## Among crystals that contain copper, one crystal with the wanted mean nearest-neighbour distance

Here, 9 crystals that contain copper are candidates for a mean nearest-neighbour distance of 2.37 Å, with a tolerance of 0.01 Å. Their mean nearest-neighbour distances are calculated singly with PET-OMAD-S, run in UPET 0.3.1, until one fits. The candidates are listed below together with their mean atomic mass, which is known beforehand.

```
candidate,mean atomic mass (u)
In2Cu2Se3S (C2),78
Cu3Au (Fm-3m),97
In2CuSn2 (I4/mmm),106
Li2TiCu2S4 (Cm),35
LiGa2CuTe4 (I-4),90
Cu2Ir (P-3m1),106
Li2CuS2 (I-4),28
CuS (P4_2/mmc),48
Hf3Cu4Ge2 (P-62m),104
```

In crystals that contain copper, as earlier calculations show, a higher mean atomic mass mostly coincides with a larger mean nearest-neighbour distance. The search takes this tendency as its guide. Calculated first, Li2TiCu2S4 has a mean nearest-neighbour distance of 2.29 Å. With the value below the target, CuS is chosen for its higher mean atomic mass of 48 u. Its result is 2.26 Å. The outcome for CuS runs against the rule of thumb and takes the value away from the target. Other factors besides the mean atomic mass must play a part, and the search continues. Since the value is too low, the next candidate should have a higher mean atomic mass. In2Cu2Se3S, with 78 u, gives 2.37 Å. This crystal fulfils the requirement, and no further candidates need to be examined.